Among 12 crystals that contain molybdenum, one with a formation energy of -2.8373 eV/atom (tolerance 0.0800 eV/atom) is sought. The formation energy is calculated candidate by candidate using PBEsol in VASP.

For reference, the table below lists the volume per atom of every candidate from previous calculations.

```
candidate           volume per atom (Å³)
TiVMo (Imma)                       15.48
AlPt2Mo (Pmm2)                     14.74
TaW2Mo (C2/m)                      16.02
Ba2TiMoO6 (P4/mmm)                 12.82
TaNb2MoAs4 (Pmm2)                  16.79
TaW2MoP4 (Amm2)                    14.53
Hf2WMoSi4 (Pmm2)                   15.78
Ti2TaMo3 (Cmmm)                    15.75
ZrCrMo2 (P2/m)                     15.55
TiTaMo2 (Cmm2)                     16.03
CrMoO6 (P4/n)                      13.01
CrWMo2O12 (P4)                     13.16
```

For crystals that contain molybdenum, previous results suggest that the formation energy is mostly higher when the volume per atom is larger, and the candidates are chosen with this in mind. The search starts with Hf2WMoSi4, which gives -0.3550 eV/atom. Since this lies above the target, the next candidate is Ba2TiMoO6, with a smaller volume per atom of 12.82 Å³. It gives -2.8798 eV/atom. That matches the target of -2.8373 eV/atom, and the search stops after two runs.